### A target band gap among crystals of 5 elements

Which of 10 crystals of 5 elements has a band gap of 2.09 eV, within 0.08 eV? We calculate the band gap candidate by candidate with PBE in FLEUR. The structures come from a prior relaxation with PBEsol. The candidates and their known mean atomic mass are:

| candidate | mean atomic mass (u) |
|---|---|
| SrHfZn2Cd2Sb4 (P2/m) | 111 |
| AlGa2InAsP3 (Pm) | 56 |
| AlGaIn2Sb3As (Amm2) | 96 |
| ZnCdSiGeO6 (R3) | 37 |
| SrMgMoPbO6 (I-4) | 51 |
| Cd2Pb2TeSe2S (P4/mmm) | 120 |
| Y3ScGaInN6 (Cm) | 48 |
| CsSnIBrCl (P4/mmm) | 99 |
| ZrHf2BCN (Pm) | 81 |
| BaTaAlPbO6 (F-43m) | 65 |

Among crystals of 5 elements, a higher mean atomic mass has mostly gone together with a smaller band gap in earlier results, and the search makes use of this.

The first candidate is AlGaIn2Sb3As, and its band gap comes out as 0.00 eV.

Too low. Next comes Y3ScGaInN6, with a lower mean atomic mass of 48 u. We obtain 1.09 eV.

To raise the result, we pick ZnCdSiGeO6, whose mean atomic mass is lower at 37 u. The calculation gives 2.12 eV.

This crystal is the one the search looks for, and the search ends after three runs.